We determine the biaxial strain in the (110) plane at which the strain normal to the plane of SrCu2O2 (I4_1/amd) reaches -1.16 % to within 0.30 %, using r2SCAN calculations performed with VASP. The set of settings at which runs were possible comprises -2, -1, +1 and +2 % and no others.

We begin at +2 %, which gives -2.52 %.

The current value is too low. As a crystal that is stretched in a plane usually gets thinner across it, the appropriate next setting is +1 %, for which the calculation returned -1.31 %.

This value lies within the tolerance, and the search therefore ends after two runs.